Matching the volume per atom of MgZn5O6 (P3m1) to a goal through the strain along [1-100] under uniaxial stress

The question here is at which strain along [1-100] under uniaxial stress the volume per atom of MgZn5O6 (P3m1) reaches 11.929 Å³, within 0.007 Å³. We answer it with r2SCAN calculations in VASP 6.6.1. The available settings are limited to -2, -1, 0, +1 and +2 %.

Starting at 0 %, the result is 11.861 Å³.

Our current value is too low, and stretching a crystal usually gives it more volume. The search therefore moves to +2 %, which gives 11.932 Å³. That is within the tolerance, so the search ends here.